Tuning the minimum optical phonon frequency of WSe2 (P6_3/mmc) by pressure

Target: minimum optical phonon frequency of WSe2 (P6_3/mmc) equal to 34 cm⁻¹, within 1 cm⁻¹. The pressure needed is found from PBE+D3(BJ) calculations in VASP 6.6.1. Calculations can be carried out at 0, 1.5, 3 and 6 GPa and at no other settings.

At 0 GPa, 27 cm⁻¹ is obtained. Since the first run, at the outermost setting, came out too low, the search is confined to the settings on one side of it. The next run, at 1.5 GPa, gave 31 cm⁻¹. A straight line through the last two runs reaches the target at about 2.6 GPa. The nearest available setting, 3 GPa, gives 34 cm⁻¹. This falls within the tolerance, so no further settings were tried.